The following question is considered: at which pressure is a lattice parameter a of 7.57 Å obtained for BaSeO4 (F-43m), within 0.02 Å? It is answered by calculations with PBEsol in Quantum ESPRESSO 7.5. The settings open to calculation are restricted to 0, 2.5, 5, 7.5 and 10 GPa.

The search is begun at 10 GPa, where 7.21 Å is obtained.
Because the current result is too low and pressure usually shortens the lattice parameters, the search proceeds to 7.5 GPa. The value found there is 7.27 Å.
The target has been approached but not reached, and the next run is accordingly made further on, at 5 GPa. The result is 7.35 Å.
From a straight line through the two most recent results, the target is expected at about −1.9 GPa. At 0 GPa, the closest setting available, 7.56 Å is obtained.
This is within the tolerance, and the search ends.